**Dependence of the mean nearest-neighbour distance of Y2Te2O (P-6m2) on strain along [0001] under uniaxial stress, with a search for a set value**

This section determines the strain along [0001] under uniaxial stress at which the mean nearest-neighbour distance of Y2Te2O (P-6m2) reaches 2.7283 Å, within 0.0008 Å. The answer is obtained from r2SCAN calculations in VASP 6.6.1. The available runs are restricted to the settings -2, -1, 0, +1 and +2 %.

A first calculation at 0 % gives 2.7319 Å. It is known that stretching a crystal usually moves its atoms apart. With the present value too high, the appropriate next setting is −1 %, and it gives 2.7277 Å. This lies within the tolerance, and the search is complete after two runs.